Here we search for one setting. What share of Si replaced by P brings the lattice parameter b of Si3Ge (Fmm2) to 9.477 Å? We accept any result within 0.003 Å. The runs use UPET with PET-OMat-S. The answer must come from the settings we can actually run. Those are 0, 4.17, 8.33 and 16.67 %, and only those.

Run one, at 16.67 %, gives 9.446 Å. We started at the extreme setting. The value was too low. So we can only move in one direction, and 4.17 % comes next. It gives 9.486 Å. From a straight line through the last two results, we expect the target near 7.0 %. The nearest setting on offer is 8.33 %. There we get 9.472 Å. Here we must stop. The results for 4.17 % and 8.33 % bracket the target of 9.477 Å. Yet both miss the tolerance, and there is no setting between them. We report 8.33 % as the closest, with 9.472 Å. Linear interpolation puts the target near 6.8 %.